The task is to set the strain along [010] under uniaxial stress so that the volume per atom of Si3Ge3SnC (Amm2) is 18.415 Å³, give or take 0.003 Å³. We use PBEsol calculations in Quantum ESPRESSO. Only the following settings are possible for the runs: -2, -1, 0, +1 and +2 %.

We begin with a run at 0 %. It gives 18.390 Å³. The result was too low, so the setting had to change. From physics, stretching a crystal usually gives it more volume. This points to +2 %, which gave 18.421 Å³.

The results at 0 % and +2 % are on either side of the target. We try +1 %, which lies between them. This gives 18.414 Å³. This is within the tolerance of the target, so the search ends.